The following runs, performed with PBEsol in VASP, seek the share of Cl replaced by Br that brings the mean nearest-neighbour distance of Cs2AgAuCl6 (I4/mmm) to 2.7287 Å, with a tolerance of 0.0080 Å. Calculations are available only at the following settings: 0, 33.3, 50, 83.3 and 100 %.

The initial setting is 33.3 %, and the corresponding result is 2.6428 Å. As the result falls short of the target and the direction of change is not yet known, a further run follows at 50 %, giving 2.6595 Å. The direction of the last step was correct, but its size was too small. Continuing in the same direction, the run at 83.3 % gives 2.7101 Å. From the last two runs, a linear estimate puts the target at about 96 %. Of the settings available, 100 % lies closest, and there the result is 2.7485 Å. The search ends without a setting that satisfies the tolerance. The results for 83.3 % and 100 %, which are adjacent among the available settings, bracket the target of 2.7287 Å, yet both fall outside the tolerance. The nearest result is 2.7101 Å, at 83.3 %. A straight line between the two points meets the target at approximately 91 %.